The task is to find a biaxial strain in the (001) plane for Al6PtIr2 (Pmmm). At that biaxial strain in the (001) plane, the volume per atom should be 17.320 Å³, within 0.030 Å³. Calculations with PBEsol in VASP answer this. The settings at which a calculation may be performed are restricted to -1, -0.5, 0, +0.5 and +1 %.

At -0.5 %, the first run yields 16.919 Å³.

So far the result was too low. It is known that stretching a crystal usually gives it more volume. That pointed to +0.5 % as the next setting. The run gave 17.177 Å³.

A straight line through the last two runs reaches the target at about +1.05 %. The nearest available setting is +1 %. It gives 17.304 Å³.

The value is close enough to the target. No further runs are needed.

The table shows each run in turn. The first row is the first run made.

```
strain (%)  volume per atom (Å³)
-0.5                      16.919
0.5                       17.177
1                         17.304
```